Among 13 crystals of four elements, we look for one with an effective hole mass of 0.626 mₑ, to within 0.100 mₑ. Candidates are calculated one after another with PBEsol in VASP 6.6.1.

From earlier calculations, the band gap of every candidate is known. The values are:

\begin{tabular}{lr}
\hline
candidate & band gap (eV) \\
\hline
YGa2In3N6 (P3m1) & 0.55 \\
ZrTiGe2O6 (P4mm) & 1.49 \\
Na4MgZn3As4 (I-42m) & 0.48 \\
Cs2Pb2I3Cl3 (P-4m2) & 1.45 \\
Zn2Be3Cd2Se7 (R3m) & 1.15 \\
Y2TaNbO8 (P-4m2) & 1.92 \\
Mg3Zn3SeO5 (R32) & 0.83 \\
Lu2ScNbO7 (Cm) & 4.01 \\
Y2AlGaN4 (Cm) & 1.31 \\
Zr2HfSnO8 (I-4) & 3.66 \\
MgPb2Se2S (Cmc2\_1) & 0.94 \\
Be2Cd4Te3Se3 (P3m1) & 0.30 \\
GaCu2BiSe4 (I-4) & 0.68 \\
\hline
\end{tabular}

Within crystals of four elements, earlier results show that candidates with a larger band gap mostly have a larger effective hole mass. The next candidate is chosen accordingly.

First candidate: Na4MgZn3As4, with 0.143 mₑ.

Since the value is below the target, we move to a larger band gap and take MgPb2Se2S, whose band gap is 0.94 eV. The result is 0.202 mₑ.

The value is below the target. The next candidate, Cs2Pb2I3Cl3, has a larger band gap of 1.45 eV and yields 0.160 mₑ.

Cs2Pb2I3Cl3 breaks the rule of thumb: its result is further from the target. Other factors than the band gap matter here. The search continues. Since the value is below the target, we move to a larger band gap and take Y2TaNbO8, whose band gap is 1.92 eV. The result is 2.843 mₑ.

From the last two results, a straight line places the target near a band gap of 1.53 eV. Nearest among those left: ZrTiGe2O6 (1.49 eV). Result: 0.638 mₑ.

This is the crystal that was looked for. The search took five runs.